Which of 12 crystals of space group P6_3/mmc that contain carbon has a Young's modulus of 239 GPa, within 8 GPa? The Young's modulus is calculated for one candidate at a time with r2SCAN in the unnamed code.

The formation energy of each candidate has been calculated before. The table that follows reports these results.

<table>
<tr><th>candidate</th><th>formation energy (eV/atom)</th></tr>
<tr><td>Zr2RuC</td><td>-0.588</td></tr>
<tr><td>TaC</td><td>-0.587</td></tr>
<tr><td>Nb2SnC</td><td>-0.516</td></tr>
<tr><td>Ta4SiC3</td><td>-0.658</td></tr>
<tr><td>Ti3SiC2</td><td>-0.973</td></tr>
<tr><td>Hf3AlC2</td><td>-0.936</td></tr>
<tr><td>V4SiC3</td><td>-0.610</td></tr>
<tr><td>Zr2AlC</td><td>-0.779</td></tr>
<tr><td>Nb2GaC</td><td>-0.636</td></tr>
<tr><td>Zr2HfC</td><td>-0.531</td></tr>
<tr><td>Al2GeC</td><td>-0.056</td></tr>
<tr><td>Nb3AlC2</td><td>-0.682</td></tr>
</table>

Among crystals of space group P6_3/mmc that contain carbon, a higher formation energy has in earlier results mostly gone together with a lower Young's modulus. The search draws on this tendency.

For TaC, the first candidate, the calculation yields 172 GPa. The next candidate, Zr2AlC, has a lower formation energy of -0.779 eV/atom, since the last result was too low. It gives 236 GPa. The result falls within the tolerance around the target. This crystal is therefore the one looked for, found after two runs.